## A target electron affinity among films with (001) faces

The task is to identify which of 11 films with (001) faces reaches an electron affinity of 4.103 eV within 0.100 eV. Calculations with PBEsol in Quantum ESPRESSO 7.5 treat one candidate at a time.

The mean nearest-neighbour distance of the candidates, as obtained in earlier calculations, is summarised in the following table.

| candidate | crystal structure | film | mean nearest-neighbour distance (Å) |
|---|---|---|---|
| KSbO2(001) | C2/c | 4.6 Å | 2.112 |
| SiGeN2O(001) | P2_1 | 4.8 Å | 1.705 |
| LiAlO2(001) | P4_12_12 | 6.3 Å | 1.740 |
| SrWO4(001) | I4_1/a | 5.9 Å | 1.905 |
| PbS(001) | rock salt | 14.8 Å | 2.827 |
| ZnO(001) | rock salt | 10.7 Å | 2.122 |
| SiO2(001) | P4_32_12 | 8.8 Å | 1.587 |
| KCl(001) | rock salt | 6.2 Å | 3.081 |
| LiBr(001) | rock salt | 16.2 Å | 2.646 |
| SrMgO2(001) | Pnma | 16.3 Å | 2.112 |
| GaInO3(001) | C2/m | 17.7 Å | 1.898 |

Among films with (001) faces, a larger mean nearest-neighbour distance mostly goes with a smaller value of electron affinity, according to earlier results. The search makes use of this. The calculation for KCl(001), taken first, yields 1.242 eV. Because the result is too low, KSbO2(001) is calculated next. Its mean nearest-neighbour distance of 2.112 Å is smaller, and it yields 2.282 eV. This result is too low, so the next candidate has a smaller mean nearest-neighbour distance: SiO2(001), with 1.587 Å. It gives 4.415 eV. A straight line through the previous two results reaches the target at a mean nearest-neighbour distance of about 1.664 Å. Calculating SiGeN2O(001), the closest remaining candidate at 1.705 Å, gives 4.065 eV. With this result the search for a crystal matching 4.103 eV is complete.